Goal: find the biaxial strain in the (010) plane at which the strain normal to the plane of K4BrCl3 (Pmmm) reaches 0.88 %, within 0.20 %. Calculations with LDA in VASP 6.6.1 answer this. Calculations are available at -2.4, -1.2, +1.2 and +2.4 % and at no other settings.

First run at +1.2 % gives -0.99 %. Current result too low, and a crystal that is stretched in a plane usually gets thinner across it, so the search moves to -2.4 %. Result: 1.82 %.

Drawing a straight line through the last two results puts the target near -1.2 %. Next run at -1.2 %, the nearest available, gives 0.89 %. -1.2 % meets the target with 0.89 %, after three runs.

Full run list, in order:

| strain (%) | normal strain (%) |
|---|---|
| 1.2 | -0.99 |
| -2.4 | 1.82 |
| -1.2 | 0.89 |